## Selecting among crystals of space group Pmmm by Debye temperature

Which of 12 crystals of space group Pmmm has a Debye temperature of 460 K, within 20 K? The candidates were calculated one at a time with PET-OMat-S in UPET to answer this. Known values of the mean atomic mass for all candidates are collected in the following table.

\begin{tabular}{lr}
\hline
candidate & mean atomic mass (u) \\
\hline
TiNbSi2 & 49 \\
TiTaCu2 & 89 \\
Sc3AlN4 & 27 \\
Mn2Al4NiAg & 48 \\
MnFe2Ni5Pd4 & 74 \\
Co3Ni2Ru & 66 \\
CoPdPtW & 136 \\
Nb2CoNi & 76 \\
ErHfC4 & 66 \\
Zr2TaMoB8 & 45 \\
FeCoPd2 & 82 \\
Sc4GaInN6 & 37 \\
\hline
\end{tabular}

Earlier results for crystals of space group Pmmm show that those with a higher mean atomic mass mostly have a lower Debye temperature, and this guided the choice of candidates. Starting with TiTaCu2, the calculation yields 272 K. As the result falls short of the target, Co3Ni2Ru, with a lower mean atomic mass of 66 u, is calculated next and gives 463 K. This crystal meets the target within the tolerance and ends the search.